# Searching crystals that contain aluminium for a target minimum direct gap

Can one of 9 crystals that contain aluminium reach a minimum direct gap of 3.0 eV? A match within 0.1 eV counts. We test candidates one after another with PBEsol, run in VASP. The mean nearest-neighbour distance of every candidate is already known from earlier calculations. Here they are.

| candidate | structure | mean nearest-neighbour distance (Å) |
|---|---|---|
| Al5Ga2N7 | R3m | 1.8993 |
| ScAl3O6 | P-3m1 | 1.8930 |
| Al3GaSbAs3 | Pmm2 | 2.4944 |
| Al7GaSb4As4 | Cm | 2.5166 |
| Sc3AlIn2N6 | P31m | 2.0183 |
| MgAl4SnN6 | Cm | 1.9135 |
| Sc4Al3N7 | R3m | 2.1358 |
| Al4GaSbAs4 | R3m | 2.4736 |
| Al2Ga3Sb3P2 | Cm | 2.4551 |

Earlier results give a useful hint, at least for crystals that contain aluminium. The mean nearest-neighbour distances and minimum direct gaps mostly move in opposite directions. So a candidate with a larger mean nearest-neighbour distance likely has a smaller minimum direct gap.

The search begins with Al4GaSbAs4. The calculation gives 0.6 eV. The result is below the target. We turn to a crystal with a smaller mean nearest-neighbour distance: MgAl4SnN6, at 1.9135 Å. Its result is 2.4 eV. That falls short. Next is ScAl3O6, whose mean nearest-neighbour distance is smaller at 1.8930 Å. The calculation yields 4.2 eV. That is too high. So the next crystal should have a larger mean nearest-neighbour distance. We pick Al5Ga2N7, with 1.8993 Å. It gives 3.0 eV. That matches the target of 3.0 eV. The search ends here, after four runs.